### A crystal with a target band gap among crystals of three elements

The question is which of 12 crystals of three elements has a band gap of 1.4 eV, within 0.1 eV. The band gap is calculated with HSE06 in PySCF, one candidate at a time. These values rest on structures relaxed with r2SCAN.

For every candidate, the mean atomic mass is known in advance:

| candidate | mean atomic mass (u) |
|---|---|
| CsLi3S2 (P-3m1) | 36.3 |
| Pb2SeS (Pmm2) | 131.4 |
| HfPbO3 (P4mm) | 86.7 |
| Cd2SeS (P6_3mc) | 84.0 |
| CaTiO3 (cubic perovskite) | 27.2 |
| TiSnO3 (cubic perovskite) | 42.9 |
| BaTiS3 (P3m1) | 56.3 |
| SnPb3Te4 (Cmmm) | 156.3 |
| Pb2SeS (P-4m2) | 131.4 |
| Si2GeSn (R3m) | 61.9 |
| Pb2TeS (Pmm2) | 143.5 |
| La4AsN3 (Pm-3m) | 84.1 |

Earlier results for crystals of three elements show that those with a higher mean atomic mass mostly have a smaller band gap. I used this to choose the candidates.

I started with La4AsN3. Its band gap comes out as 0.2 eV. Below the target. CsLi3S2 has a lower mean atomic mass, 36.3 u, and gives 3.6 eV. The last two results give a linear estimate of about 67.2 u for the mean atomic mass. Among the remaining candidates, Si2GeSn is nearest at 61.9 u. It gives 0.5 eV. The linear estimate from the last two results is a mean atomic mass of about 54.5 u. The closest remaining candidate is BaTiS3, at 56.3 u, giving 1.5 eV. That meets the target of 1.4 eV, and the search stops after four runs.